The mean nearest-neighbour distance of crystals of two elements and the selection of a candidate

Among 13 crystals of two elements, the aim is to find one with a mean nearest-neighbour distance of 2.454 Å, within 0.040 Å, calculating one candidate at a time with WC in SIESTA. The following table gives the known mean atomic mass of every candidate.

| candidate | structure | mean atomic mass (u) |
|---|---|---|
| SiO2 | C2 | 20 |
| NiRu3 | P-6m2 | 90 |
| MgO | rock salt | 20 |
| CuTe | P6_3/mmc | 96 |
| TaAl | R-3m | 104 |
| NaCd | Pmmn | 68 |
| NiCu2 | Immm | 62 |
| TiO2 | rutile | 27 |
| SnSe | rock salt | 99 |
| FeRh | CsCl type | 79 |
| PdPt3 | Cu3Au type | 173 |
| MgPd | CsCl type | 65 |
| MgTe | zinc blende | 76 |

The choice of the next candidate draws on earlier results for crystals of two elements: there, a higher mean atomic mass mostly accompanies a larger mean nearest-neighbour distance.

1. Starting with SiO2, the calculation gives 1.632 Å.
2. Since the value is too low, a crystal with a higher mean atomic mass is chosen next. This is SnSe, with 99 u, and it gives 2.999 Å.
3. A straight line through the last two results puts the target at a mean atomic mass of about 68 u. Of the candidates left, NaCd comes nearest at 68 u, and it gives 3.123 Å.
4. With NaCd, the result departs from the target rather than approaching it, so mean atomic mass does not account for everything. The search proceeds. With the value too high, NiCu2 follows, having a lower mean atomic mass of 62 u. It gives 2.478 Å.

The tolerance is satisfied, which identifies this crystal as the one the search was looking for.